# Which of the crystals of space group Pmm2 has the wanted density?

The goal is a density of 5.70 g/cm³, within 0.20 g/cm³. The candidates are 10 crystals of space group Pmm2. We calculate them one after the other with PBEsol, using Quantum ESPRESSO.

For every candidate, the mean atomic mass is known in advance. Here it is.

| candidate | mean atomic mass (u) |
|---|---|
| KTiSeO | 45 |
| Al2GaBSb4 | 78 |
| ZnCd3S4 | 66 |
| Mg2ScTa | 69 |
| TaRuP2 | 86 |
| KInSeO | 62 |
| TaW3Si3Ge | 111 |
| ZnCdTeSe | 96 |
| SiSnC2 | 43 |
| MnFe3 | 56 |

For crystals of space group Pmm2, earlier results show that a higher mean atomic mass mostly goes with a higher density. We use this to pick the next candidate.

We start with ZnCd3S4. Its density comes out as 4.74 g/cm³. This falls short. We try Mg2ScTa, with a higher mean atomic mass of 69 u. It gives 5.68 g/cm³. So this crystal is the one we wanted. We stop.